# Finding the biaxial strain in the (10-10) plane that gives MgCdSe2 (R3m) a desired density

Calculations with RPBE in VASP are used to determine the biaxial strain in the (10-10) plane at which MgCdSe2 (R3m) reaches a density of 4.148 g/cm³, allowing a deviation of 0.004 g/cm³. Calculations are available only at -1, -0.5, 0, +0.5 and +1 %, so the answer can be given only in terms of these settings.

The search begins at 0 %, where the calculation yields 4.158 g/cm³. It is established that stretching a crystal usually lowers its density. As the value found up to this point is too high, the search continued at +1 %, where the calculation gave 4.114 g/cm³. Since the target falls between the results at 0 % and +1 %, a setting between them, +0.5 %, is tried next, giving 4.136 g/cm³. The search ends without a setting that meets the tolerance. The target of 4.148 g/cm³ lies between the results at the neighbouring settings 0 % and +0.5 %, yet neither comes close enough, the nearer being 0 % with 4.158 g/cm³. A straight line between the two results would reach the target at about +0.23 %.